**Search over biaxial strain in the (001) plane for a target strain normal to the plane of TiRuPb2O6 (Pmm2)**

For TiRuPb2O6 (Pmm2), the question was at which biaxial strain in the (001) plane its strain normal to the plane would equal −1.5 %, within 0.2 %. It was answered with MACE-MPA-0 calculations run in MACE. Only -1.6, -0.8, +0.8 and +1.6 % were available as settings for the runs.

A first run was made at −1.6 %, giving 2.0 %. The value so far was too high. Since a crystal that is stretched in a plane usually gets thinner across it, the next run used +0.8 %, which gave −0.8 %. A straight line through the last two runs reached the target at about +1.40 %. The nearest available setting was +1.6 %, which gave −1.6 %. That value was close enough to −1.5 %, and the search stopped there, having taken three runs.